Thickness of a film with (10-10) faces required for a specified mean nearest-neighbour distance in Sn3Se2S (P-3m1)

At which thickness of a film with (10-10) faces does the mean nearest-neighbour distance of Sn3Se2S (P-3m1) come to 2.7111 Å, within 0.0060 Å? Calculations with PBEsol in Quantum ESPRESSO answer this. The set of permitted settings is 3.6, 7.2, 10.8 and 14.4 Å. Runs outside this set are not possible.

A first calculation at 10.8 Å returns 2.7553 Å. This is above the target. One run does not show which direction to go, so a second run is made at 3.6 Å. It gives 2.6461 Å.

Between 3.6 Å and 10.8 Å the result crosses the target. The run at 7.2 Å gives 2.7141 Å. This is within tolerance of the target, and the search ends.

The following table records each run described above, in the order performed.

```
thickness (Å)  mean nearest-neighbour distance (Å)
10.8                                        2.7553
3.6                                         2.6461
7.2                                         2.7141
```